# The volume per atom across crystals that contain niobium: locating a target value

Which of 10 crystals that contain niobium has a volume per atom of 8.86 Å³ (tolerance 0.20 Å³)? Candidates are evaluated sequentially with PBEsol in GPAW.

Known values of mean atomic mass for all candidates are as follows.

```
candidate   structure  mean atomic mass (u)
TaNbCo6         P-6m2                 78.43
TiTaNbC3         Imm2                 59.63
NbCrSiC           R3m                 46.25
HfTiNb2Si8       Imm2                 53.07
NbCo6W         P4/mmm                 78.79
NbMoB4           Pmmm                 38.68
Hf2NbGeO8        Amm2                 54.21
NbWAsP3            Cm                 74.10
NbAlW           P-6m2                101.24
Nb5As6       P6_3/mcm                 83.10
```

For crystals that contain niobium, a larger volume per atom is mostly found together with a higher mean atomic mass, according to earlier results. Candidates are chosen accordingly. Starting with HfTiNb2Si8, the volume per atom is 14.85 Å³. The next candidate, NbMoB4, has a lower mean atomic mass of 38.68 u, chosen because the last result was too high. Its result is 8.85 Å³. This is the crystal that was sought, and the search ends.